### A crystal with a chosen band gap among crystals of space group Pnma that contain oxygen

The question was which of 12 crystals of space group Pnma that contain oxygen comes to a band gap of 5.4 eV, within 0.1 eV. I calculated the band gap one candidate at a time with PBEsol in VASP. The crystal structures themselves had been relaxed beforehand with PBE.

I started from the known mean atomic mass of each candidate, listed in the table below.

```
candidate  mean atomic mass (u)
HfSeO5                     48.2
AlHO2                      15.0
CaCO3                      20.0
TiO2                       26.6
TiSO5                      22.8
BaCO3                      39.5
SrCO3                      29.5
KClO3                      24.5
NaCaAsO4                   28.9
PbCO3                      53.4
SnSeO5                     39.7
MgCO3                      16.9
```

Among crystals of space group Pnma that contain oxygen, a higher mean atomic mass has mostly gone with a smaller band gap in earlier results, which helped decide which candidate to try.

The first candidate was PbCO3, with a band gap of 3.0 eV. Being too low, the result pointed to a crystal with a lower mean atomic mass. That was BaCO3, at 39.5 u, with a result of 4.3 eV. A linear estimate from the last two results gives a mean atomic mass of roughly 27.7 u, so I took TiO2, the nearest of those left at 26.6 u, and got 2.9 eV. Against expectation, the value for TiO2 drifted away from the target, a sign that the mean atomic mass is not all that matters. I went on searching. Being too low, the result pointed to a crystal with a lower mean atomic mass. That was MgCO3, at 16.9 u, with a result of 4.5 eV. The value fell short, so I went on to AlHO2, whose mean atomic mass of 15.0 u is lower. It came out at 5.4 eV. This is therefore the crystal the search was meant to find, reached after five runs.